## Looking through crystals of space group Cm for the right effective hole mass

The task is to find which of 11 crystals of space group Cm has an effective hole mass of 0.28 mₑ, within 0.02 mₑ. We shall calculate the effective hole mass with LDA in VASP 6.6.1, taking one candidate after another. The crystal structures used here had already been relaxed with r2SCAN, which is a different method.

Before we begin, it helps to look at the minimum direct gap of each candidate, known from earlier calculations.

```
candidate      minimum direct gap (eV)
CaMg2ZnCd2Se6                     1.30
Al5GaSb2P4                        0.58
Al5GaAs2P4                        1.43
BaSrAs2O6                         1.86
MgCd2HgSe4                        0.39
CaCu2SnSe3S                       0.41
BeCd4Te3Se2                       0.43
Zn3HgSe2S2                        0.30
MgZn2Te2Se                        0.79
InAlN2                            1.23
Ba4Y2ScInSe10                     1.35
```

A helpful pattern from earlier results on crystals of space group Cm is that a larger minimum direct gap usually comes with a larger effective hole mass. We follow it when choosing.

The first candidate is InAlN2. Its effective hole mass comes out as 0.40 mₑ.

That is too high, so we pick a crystal with a smaller minimum direct gap: MgZn2Te2Se, whose minimum direct gap is 0.79 eV. It gives 0.27 mₑ.

This is close enough, so this crystal is our answer after two runs.